## The hunt for a set Young's modulus among crystals that contain germanium

Among 9 crystals that contain germanium, the aim is one with a Young's modulus of 93.45 GPa, give or take 10.00 GPa. The Young's modulus is calculated with PBEsol in VASP for one candidate after another. Earlier calculations already give the mean nearest-neighbour distance of each candidate, as the table shows.

```json
[
  {"candidate": "VWSi2Ge2", "structure": "P4/mmm", "mean nearest-neighbour distance (Å)": 2.62},
  {"candidate": "CoSiGe", "structure": "half-Heusler", "mean nearest-neighbour distance (Å)": 2.36},
  {"candidate": "WSiGe", "structure": "I4mm", "mean nearest-neighbour distance (Å)": 2.63},
  {"candidate": "Ti2Pt2SiGe", "structure": "P-4m2", "mean nearest-neighbour distance (Å)": 2.54},
  {"candidate": "Si3Ge2SnN8", "structure": "Pm", "mean nearest-neighbour distance (Å)": 1.78},
  {"candidate": "TaWGe", "structure": "P3m1", "mean nearest-neighbour distance (Å)": 2.65},
  {"candidate": "Ca2Ge", "structure": "antifluorite", "mean nearest-neighbour distance (Å)": 3.08},
  {"candidate": "Mg8Ge3Sn", "structure": "Pm-3m", "mean nearest-neighbour distance (Å)": 2.78},
  {"candidate": "Ca3GeP", "structure": "Pm-3m", "mean nearest-neighbour distance (Å)": 2.88}
]
```

For crystals that contain germanium, earlier calculations suggest that the Young's modulus is mostly lower when the mean nearest-neighbour distance is larger. The choice of candidates follows that trend. The first candidate is Ti2Pt2SiGe, and its Young's modulus comes out as 183.29 GPa. Too high, then. Next is Mg8Ge3Sn, whose mean nearest-neighbour distance of 2.78 Å is larger, and it yields 91.36 GPa. That matches the target of 93.45 GPa, so this crystal is the one sought.